### Finding a crystal with a given maximum zone-centre phonon frequency without LO shift among crystals of space group C2/c

We want to find, among 10 crystals of space group C2/c, one with a maximum zone-centre phonon frequency without LO shift of 1038.9 cm⁻¹, give or take 20.0 cm⁻¹. Candidates are calculated one after another with r2SCAN in the unnamed code. The mean nearest-neighbour distance of each candidate is already known from earlier calculations and is listed below.

```
candidate  mean nearest-neighbour distance (Å)
YNbO4                                   1.9518
MgTeH2O5                                1.5603
ScTaO4                                  1.9377
Ta2S5                                   2.2996
LaBiO4                                  2.1214
Sr3Si2As4                               2.6144
LuTaO4                                  1.9529
ThTi2O6                                 1.9582
Ca2In2O5                                2.1478
Ge2SnO6                                 1.7691
```

Among crystals of space group C2/c, a larger mean nearest-neighbour distance has mostly gone with a lower maximum zone-centre phonon frequency without LO shift in earlier results. We use this to choose the next candidate.

1. Starting with Ta2S5, the result is 462.3 cm⁻¹.
2. The value falls short of the target, which points to a smaller mean nearest-neighbour distance. The next candidate is LaBiO4, with 2.1214 Å, giving 625.2 cm⁻¹.
3. From a straight line through the last two results, the mean nearest-neighbour distance we want is about 1.6688 Å. The nearest remaining candidate is Ge2SnO6 (1.7691 Å), giving 983.8 cm⁻¹.
4. The result is too low. Choosing a smaller mean nearest-neighbour distance, we take MgTeH2O5, whose mean nearest-neighbour distance is 1.5603 Å, and get 3336.1 cm⁻¹.

We have stopped the search here. The closest value we found was 983.8 cm⁻¹, for Ge2SnO6, whereas the results to date and the guiding rule put the mean nearest-neighbour distance of the wanted crystal between 1.5603 Å and 1.7691 Å. None of the candidates not yet tried lies within that window.